# A target volume per atom among crystals that contain tantalum

Which of 10 crystals that contain tantalum has a volume per atom of 12.70 Å³? A deviation of up to 0.30 Å³ is accepted. The volume per atom is computed with rSCAN in VASP, for one crystal after another. The following table lists the mean atomic mass of the candidates, which is already known.

```
candidate	structure	mean atomic mass (u)
TaCrC2	R-3m	64.24
TaMo	Cmmm	138.45
TaNb3N4	Pmmm	64.46
Ta3VN4O4	Cm	59.48
TaNbCN	P3m1	74.97
TiTaSi4	C2/m	56.86
TaMnAlCo	F-43m	80.45
Ta2RuW	Heusler	161.70
TaGe	Cmmm	126.79
TaMo2B6	R-3m	48.63
```

For crystals that contain tantalum, earlier results show a trend. Where the mean atomic mass is higher, the volume per atom is mostly larger. The choice of candidates follows this trend. The first calculation is for Ta2RuW. The volume per atom is 16.21 Å³. Since the value is too high, the next crystal needs a lower mean atomic mass. TaGe has a mean atomic mass of 126.79 u. Its calculated value is 19.34 Å³. The result for TaGe moved away from the target, against the rule of thumb. So the mean atomic mass is not all that counts. The search continues. Since the value is too high, the next crystal needs a lower mean atomic mass. TaMo2B6 has a mean atomic mass of 48.63 u. Its calculated value is 8.90 Å³. From the two latest results, a linear estimate puts the target at a mean atomic mass of 77.08 u. The next candidate is TaNbCN, whose mean atomic mass is 74.97 u. The calculation gives 11.13 Å³. A straight line through the last two results puts the target at a mean atomic mass of about 93.51 u. Among the remaining candidates, TaMnAlCo comes nearest, at 80.45 u. It gives 12.80 Å³. This crystal meets the tolerance. The search among candidates is complete.